Using VASP 6.6.1 at the HSE06 level, we looked for a crystal among 9 germanium-doped crystals whose substitution energy is 1.1 eV, within 0.2 eV, one calculation at a time. For each candidate, the change in volume per atom from earlier calculations is as follows:

```
candidate   crystal structure                      defect  change in volume (%)
BaSi2                  P4_332  Ge-doped, cell of 48 atoms                 0.283
SiN2                     Pa-3  Ge-doped, cell of 24 atoms                 1.999
La2O3                   P-3m1  Ge-doped, cell of 30 atoms                 5.064
Zn2Si2As3P                 C2  Ge-doped, cell of 32 atoms                 1.113
Cu2HgSiTe4              I-42m  Ge-doped, cell of 40 atoms                 0.348
B                        R-3m  Ge-doped, cell of 48 atoms                 3.159
SiC                      P3m1  Ge-doped, cell of 70 atoms                 2.305
MgSe              zinc blende  Ge-doped, cell of 54 atoms                 0.747
ZnS                    P6_3mc  Ge-doped, cell of 32 atoms                 2.935
```

Among earlier results for germanium-doped crystals, those with a larger change in volume per atom mostly have a higher substitution energy, which guides the choice here.

Starting with Ge-doped La2O3, we obtain 8.2 eV. That is too high, so next is a crystal with a smaller change in volume per atom: Ge-doped MgSe, at 0.747 %. It gives 3.3 eV. Above the target, hence a smaller change in volume per atom: Ge-doped BaSi2, with 0.283 %, gives -0.2 eV. The last two results, taken on a straight line, point to a change in volume per atom near 0.455 %. Next is Ge-doped Cu2HgSiTe4, closest at 0.348 %. It gives 0.1 eV. The search ends without a match. Judging by the results so far and the rule that guided the search, the crystal sought should have a change in volume per atom between 0.348 % and 0.747 %, but none of the untried candidates falls within that range. The closest result was that of Ge-doped Cu2HgSiTe4, at 0.1 eV.